## Search over biaxial strain in the (0001) plane for a target volume per atom in InAs (wurtzite)

Goal: a volume per atom of 27.88 Å³ (within 0.03 Å³) for InAs (wurtzite), reached by changing the biaxial strain in the (0001) plane. Calculations were done with PBEsol in GPAW 26.7.0. Runs were only possible at -0.5, 0, +0.5 and +1 %.

The first run, at +0.5 %, gave 28.26 Å³. Because stretching a crystal usually gives it more volume and the last result was too high, the next setting followed directly: 0 %. Its run gave 28.06 Å³. A straight line through the last two runs reached the target at about -0.45 %. The nearest available setting was -0.5 %, which gave 27.86 Å³. This was within the tolerance, so the search ended after three runs.